**Finding the strain along [010] under uniaxial stress that gives Cu3Sn (Pmmn) a chosen volume per atom**

Below, the strain along [010] under uniaxial stress is varied for Cu3Sn (Pmmn) until its volume per atom lies within 0.01 Å³ of 13.97 Å³. The calculations were done in VASP with r2SCAN. Keep in mind that runs exist for -2.4, -1.2, 0, +1.2 and +2.4 % only.

We start at 0 %, which gives 14.07 Å³. Given that the value is too high and that stretching a crystal usually gives it more volume, the appropriate next setting is -1.2 %. It yields 14.02 Å³. A linear estimate from the last two runs puts the target near -2.4 %. We use the closest available setting, -2.4 %, and get 13.98 Å³. Since this is within the tolerance, the search is complete.

The table below lists every run described above, in the order in which it was made.

```
strain (%)  volume per atom (Å³)
0                          14.07
-1.2                       14.02
-2.4                       13.98
```